Which biaxial strain in the (0001) plane brings TiO2 (P3_121) to the wanted band gap

I searched for the biaxial strain in the (0001) plane at which the band gap of TiO2 (P3_121) is 3.33 eV, give or take 0.01 eV, using PBEsol in GPAW 26.7.0. Runs are possible at 0, +1.2, +2.4 and +3.6 % and at no setting in between.

The first run, at +1.2 %, gave 3.39 eV. Too high, but with only one run I couldn't tell which way to move. A second run at +2.4 % gave 3.33 eV. That was close enough, so the search ended after two runs.